Goal: find which of 11 crystals of space group P31m has an effective hole mass of 0.36 mₑ, within 0.01 mₑ. Candidates are calculated one at a time with PBE in VASP.

For each candidate, the band gap from earlier calculations is listed below.

| candidate | band gap (eV) |
|---|---|
| AlIn5P6 | 0.9 |
| MgZn5O6 | 1.1 |
| AlGa2B3P3N3 | 0.7 |
| HfSn5C6 | 1.6 |
| Mg5CdTe5Se | 2.0 |
| AlGa2In3N6 | 0.5 |
| B6P5N | 0.9 |
| Al6P5N | 1.5 |
| Ga6P5N | 0.6 |
| HfTi2Si3C6 | 1.1 |
| Ga6PN5 | 1.2 |

In earlier results for crystals of space group P31m, the effective hole mass is mostly larger where the band gap is larger. This is used to pick candidates. The first candidate is HfSn5C6, with an effective hole mass of 0.41 mₑ. This is too high, so next is a crystal with a smaller band gap: Al6P5N, with 1.5 eV. It gives 0.43 mₑ. Al6P5N goes against the expected trend and lands further from the target, so more than band gap matters here. The search continues. Since the value is too high, we pick Ga6PN5, whose band gap is smaller at 1.2 eV. The result is 0.37 mₑ. The target of 0.36 mₑ is met, and the search ends with this crystal.